This entry tracks a search over biaxial strain in the (001) plane for Si7Ge (P-4m2). The target is a maximum zone-centre phonon frequency without LO shift of 517.1 cm⁻¹ within 1.0 cm⁻¹, and each run uses PET-MAD-S 1.6 in UPET. Of all possible settings, only -3, -2, -1 and 0 % can be used in a run.

A first run is made at 0 % and gives 502.5 cm⁻¹. Since the opening run already used the extreme setting and fell short, the search can only move one way from here. Running −1 % next: 509.4 cm⁻¹.

Fitting a straight line to the last pair of runs points to about −2.1 %. At −2 %, the nearest setting on offer, the result is 517.7 cm⁻¹. That is within tolerance, so the search stops here.